Which of 9 crystals of two elements has a volume per atom of 16.7 Å³, within 0.5 Å³? The volume per atom is calculated with PBE in the unnamed code, one candidate at a time. Known values of mean atomic mass for all candidates are as follows.

| candidate | structure | mean atomic mass (u) |
|---|---|---|
| Nb5N | P-3m1 | 79.76 |
| Si3Ge | I-42d | 39.22 |
| Cd3W | I4/mmm | 130.27 |
| Mg3H8 | P-6m2 | 7.36 |
| Pb3O | Fm-3m | 159.40 |
| Al2Rh | P4/mmm | 52.29 |
| B3N2 | Pm-3m | 12.09 |
| AlCu2 | P-6m2 | 51.36 |
| Be2C | antifluorite | 10.01 |

Guiding the choice here is a trend from earlier results for crystals of two elements, in which a higher mean atomic mass mostly comes with a larger volume per atom.

The first candidate is AlCu2, with a volume per atom of 13.2 Å³.

Too low. Next comes Al2Rh, whose mean atomic mass is higher at 52.29 u, and it gives 17.0 Å³.

That value lies within the tolerance, and the search among crystals ends here after two runs.